Target: a density of states near the Fermi level of 1.93 states/eV per atom for Pd (fcc), within 0.01 states/eV per atom. The setting to vary is the pressure. All runs use PBE in FLEUR. Relaxation of the structures was done first, with PBEsol. Only 0, 5, 10, 15 and 20 GPa can be used. Other settings are not available for runs.

A first calculation at 10 GPa gives 2.02 states/eV per atom. Too high so far. To find the direction, the next run is at 20 GPa. The result is 1.93 states/eV per atom. This lies within the tolerance. The search took two runs.